**Finding the pressure that gives Si2GeSn (P3m1) a chosen maximum zone-centre phonon frequency without LO shift**

We want the pressure that brings the maximum zone-centre phonon frequency without LO shift of Si2GeSn (P3m1) to 439.15 cm⁻¹, to within 1.00 cm⁻¹. Calculations with PBE in VASP are used to find it. Runs are limited to 0, 1, 2 and 4 GPa, and no other setting can be chosen.

Our first setting is 1 GPa. The result is 447.36 cm⁻¹. The value is too high. With only one run we cannot tell the direction, so we try 4 GPa next and get 460.06 cm⁻¹. The linear estimate from the last two runs is about −0.9 GPa, so the next run is at 0 GPa, the nearest available setting. It gives 439.64 cm⁻¹. Since this is close enough to 439.15 cm⁻¹, within the tolerance, no further runs are needed. The search took three runs in total.